# Picking a crystal from films with (11-20) faces by its ionisation energy

Among 11 films with (11-20) faces, the search looks for one whose ionisation energy comes to 6.19 eV, give or take 0.07 eV, calculating candidates one by one with PBE0@PBE in GPAW. These calculations started from structures already relaxed with LDA. Earlier calculations already provide the band gap of each candidate, listed in the table below.

| candidate | crystal structure | film | band gap (eV) |
|---|---|---|---|
| Zn2CdTe3(11-20) | P3m1 | 4.3 Å | 3.777 |
| InAlN2(11-20) | P3m1 | 4.9 Å | 2.527 |
| Cs2ICl(11-20) | R-3m | 10.0 Å | 5.409 |
| SnC(11-20) | wurtzite | 5.3 Å, H-capped | 4.604 |
| B3SbAsP(11-20) | P3m1 | 6.8 Å | 1.597 |
| AlGaSbAs(11-20) | R3m | 8.3 Å | 1.992 |
| Si3Ge(11-20) | P3m1 | 7.7 Å, H-capped | 2.938 |
| Mg2ZnCdO4(11-20) | P3m1 | 4.9 Å | 4.184 |
| Mg3ZnO4(11-20) | P3m1 | 6.4 Å | 4.929 |
| NaAlSeS(11-20) | R3m | 5.4 Å | 3.417 |
| NaNbO3(11-20) | R3c | 10.8 Å | 5.204 |

The choice is guided by a trend seen in earlier results for films with (11-20) faces: those with a larger band gap mostly have a higher ionisation energy as well. The search starts with Mg3ZnO4(11-20), which gives 7.26 eV. Being too high, the result points towards a smaller band gap, so NaAlSeS(11-20) is tried next. Its band gap is 3.417 eV, and it yields 5.59 eV. Joining the last two results with a straight line points to a band gap of about 3.960 eV. Among those still untried, Zn2CdTe3(11-20) (3.777 eV) is nearest, and its result is 6.20 eV. This is within the tolerance of the target value, so this crystal is the answer.